**The electron affinity across films that contain oxygen: a search for a set value**

This search looks for a crystal with an electron affinity of 4.8 eV, within 0.1 eV, among 13 films that contain oxygen. Each candidate is calculated separately with PBE as implemented in VASP 6.6.1. Geometries were taken from a prior relaxation with r2SCAN. The candidates and their band gap, known from earlier calculations, are as follows.

<table>
<tr><th>candidate</th><th>crystal structure</th><th>film</th><th>band gap (eV)</th></tr>
<tr><td>Ba2CaMoO6(110)</td><td>Fm-3m</td><td>11.8 Å</td><td>2.086</td></tr>
<tr><td>KClO3(11-20)</td><td>R3m</td><td>8.6 Å</td><td>5.387</td></tr>
<tr><td>NbVO5(010)</td><td>Cm</td><td>9.2 Å</td><td>1.690</td></tr>
<tr><td>ZrHfO4(001)</td><td>P-42_1m</td><td>12.9 Å</td><td>3.584</td></tr>
<tr><td>ZrO2(001)</td><td>P2_1/c</td><td>5.2 Å</td><td>3.942</td></tr>
<tr><td>HfO2(001)</td><td>Pbca</td><td>5.1 Å</td><td>3.269</td></tr>
<tr><td>Nb2O5(010)</td><td>Pmmn</td><td>12.9 Å</td><td>1.366</td></tr>
<tr><td>SnPbO3(110)</td><td>Cmcm</td><td>12.4 Å</td><td>1.773</td></tr>
<tr><td>MgSb2O6(100)</td><td>P4_2/mnm</td><td>4.7 Å</td><td>1.896</td></tr>
<tr><td>LuVO4(001)</td><td>I4_1/a</td><td>11.0 Å</td><td>2.541</td></tr>
<tr><td>SiO2(0001)</td><td>P3_221</td><td>9.1 Å</td><td>3.819</td></tr>
<tr><td>TiO2(110)</td><td>P4_2/mnm</td><td>6.5 Å</td><td>2.409</td></tr>
<tr><td>Sc2O3(0001)</td><td>P-3m1</td><td>11.1 Å</td><td>3.844</td></tr>
</table>

Within films that contain oxygen, earlier results associate a larger band gap mostly with a smaller electron affinity, which guides the choice. The first candidate is ZrO2(001), with a calculated electron affinity of 3.1 eV. Since the value falls short of the target, the search moves to a smaller band gap and takes LuVO4(001) (2.541 eV). Its result is 4.8 eV. This lies within the tolerance, which identifies this crystal as the one sought.